At which biaxial strain in the (010) plane does the band gap of ZrTi2Pb3O9 (Pmm2) come to 1.901 eV, within 0.009 eV? Calculations with revPBE in SIESTA are used to answer this. The crystal structures were relaxed with PBEsol before these calculations. No runs can be made at settings other than -4.5, -3, -1.5 and 0 %.

A first run at 0 % yields 2.072 eV. The first run used the setting at one end of the range. Its value was too high. Only settings on one side are left, so −3 % is next. It gives 1.976 eV. Fitting a straight line to the last two results puts the target near −5.3 %. The run is made at −4.5 %, the nearest available setting, giving 1.899 eV. The value falls inside the tolerance, which ends the search.